## Searching among crystals that contain iodine for a chosen band gap

Which of 14 crystals that contain iodine reaches a band gap of 1.65 eV, within 0.09 eV? We compute candidates one by one using PBE+D3(BJ) in the unnamed plane-wave code. For each candidate, the formation energy is already known from earlier calculations. The table collects these values.

```
candidate            formation energy (eV/atom)
SrPbAsI (Pmm2)                            −0.70
BeIBr (Ima2)                              −0.98
MoPI (P6_3mc)                             −0.15
SbI3F8 (P-1)                              −1.68
HgPbI4 (R-3m)                             −0.73
Bi2SI2O (P-4m2)                           −0.74
MgCdI4 (C2/m)                             −1.12
AgBiSbI (R3m)                             −0.17
Hg3AsSe3SI (P6_3mc)                       −0.23
TiCrI6 (R3)                               −0.93
LiInI4 (R-3m)                             −0.86
SbI3ClF7 (P1)                             −1.53
Bi2IBr (C2/m)                             −0.56
ZrI5 (Cmcm)                               −0.95
```

Earlier results for crystals that contain iodine show that those with a higher formation energy mostly have a smaller band gap. This guides the choice of candidates.

Starting candidate Bi2SI2O. Result: 1.23 eV. Since the value is too low, we try LiInI4, which has a lower formation energy (−0.86 eV/atom). Result: 0.00 eV. This does not fit the rule of thumb: LiInI4 lands further from the target. Other things besides the formation energy matter, so we keep searching. Since the value is too low, we try SbI3ClF7, which has a lower formation energy (−1.53 eV/atom). Result: 1.64 eV. That settles it. This crystal is the one sought, found after three runs.